### Adjusting the pressure to bring Al2Ga5SbAs6 (R3m) to a target lattice parameter c

At what pressure does the lattice parameter c of Al2Ga5SbAs6 (R3m) reach 69.5743 Å, within 0.1000 Å? To be settled by MACE-MPA-0 calculations in MACE 0.3.16. The available settings are 0, 2, 4, 6 and 8 GPa. No runs are possible between or beyond them.

At 0 GPa the result is 70.4288 Å. The result is too high, and pressure usually shortens the lattice parameters. Moved to 4 GPa accordingly, which gives 69.2162 Å. The last two runs, joined by a straight line, meet the target at roughly 2.8 GPa. Using 2 GPa, the nearest available, gives 69.7749 Å. Search ended without a match. The target (69.5743 Å) falls between the results for 2 GPa and 4 GPa, which are adjacent settings, yet both are outside tolerance. 2 GPa comes nearest with 69.7749 Å. Linear interpolation puts the target at roughly 2.7 GPa.